Question: at what strain along [110] under uniaxial stress is the density of SnO2 (Fd-3m) equal to 5.55 g/cm³, within 0.01 g/cm³? Method: rigid-ion Morse calculations with LAMMPS. The choice is limited to -3.6, -2.4, -1.2 and 0 %, the only settings at which runs can be made.

A first run at 0 % gives 5.51 g/cm³. Because stretching a crystal usually lowers its density, a value that is too low points to -1.2 %. That run gives 5.54 g/cm³. The result is within the tolerance, so no more runs are needed. The search took two runs.